At which strain along [0001] under uniaxial stress does the minimum direct gap of Ga3AlN4 (P3m1) reach 2.40 eV, within 0.01 eV? Calculations with PBEsol in VASP can answer this. Runs were possible at a fixed set of settings only. These were -1.6, -0.8, 0, +0.8 and +1.6 %.

The search begins at 0 %, with a result of 2.27 eV. That is too low. One run does not show which way to go, so we try -0.8 %. It gives 2.33 eV. A straight line through the last two runs hits the target at about -1.73 %. The nearest available setting is -1.6 %. It gives 2.40 eV. The value is within the tolerance. No further runs are needed.